This page tracks a search through 11 crystals that contain vanadium for a density of states near the Fermi level of 1.219 states/eV per atom within 0.030 states/eV per atom, with each candidate calculated separately in SIESTA at the vdW-DF2 level. These calculations start from structures that had already been relaxed with PBEsol.

The following table lists the mean atomic mass of all candidates, which is already available.

| candidate | mean atomic mass (u) |
|---|---|
| VO2 (rutile) | 28 |
| TaV2 (cubic Laves) | 94 |
| KVSe2 (R3m) | 62 |
| ZrVN2 (R-3m) | 43 |
| KVS2 (R3m) | 39 |
| KVTe2 (R3m) | 86 |
| NbVSiC (R3m) | 46 |
| VSi3C4 (P3m1) | 23 |
| V3Si (Fm-3m) | 45 |
| VO2 (P4_2/mnm) | 28 |
| VW3N4 (P3m1) | 82 |

For crystals that contain vanadium, earlier results suggest that the mean atomic mass and the density of states near the Fermi level mostly rise together, so those with a higher mean atomic mass tend to have a higher density of states near the Fermi level. This guides the choice.

1. A first calculation for ZrVN2 gives a density of states near the Fermi level of 0.519 states/eV per atom.
2. Below target. A candidate with a higher mean atomic mass is taken: KVTe2, mean atomic mass = 86 u, giving 0.945 states/eV per atom.
3. Below target. The next choice is TaV2, with a higher mean atomic mass of 94 u. Its result is 1.234 states/eV per atom.

With this result the search is complete, as this crystal is the one we set out to find.